**Isotropic strain and the volume per atom of SrMoO3 (cubic perovskite)**

The aim of this series of runs is to find the isotropic strain at which the volume per atom of SrMoO3 (cubic perovskite) reaches 13.4 Å³, within 0.1 Å³. Each run is a PBEsol calculation in the unnamed plane-wave code. Because runs are possible only at -1.83, 0, +2.75 and +4.3 %, any setting outside this list lies beyond what the data set can address.

The search begins at -1.83 %, where the result is 11.7 Å³. The result up to here was too low. Given that a stretched lattice has more volume per atom, the appropriate next setting was 0 %, and it gave 12.3 Å³. A straight line through the last two runs reaches the target at about +3.4 %. The nearest available setting is +2.75 %, and the run there gives 13.4 Å³. That result lies close enough to the target of 13.4 Å³, and no further runs were needed.

Each run mentioned in this section appears in the table below, arranged in the order of execution.

```
strain (%)  volume per atom (Å³)
-1.83                       11.7
0                           12.3
2.75                        13.4
```